# Finding the strain along [1-100] under uniaxial stress at which WN (WC type) reaches a chosen density

Calculations with PET-OMat-S in UPET are used to find out which strain along [1-100] under uniaxial stress brings the density of WN (WC type) to 15.912 g/cm³, to within 0.006 g/cm³. Calculations can only be carried out at the following settings: -1, -0.5, 0, +0.5 and +1 %.

A first run is made at 0 %, and it gives 15.851 g/cm³. The current result is too low. From physics it is known that stretching a crystal usually lowers its density. Following this, the next run used -1 % and gave 15.913 g/cm³. This meets the target: at -1 %, the value is 15.913 g/cm³, after two runs in total. If the runs are interpolated, the setting for exactly 15.912 g/cm³ comes out as about -0.984 %.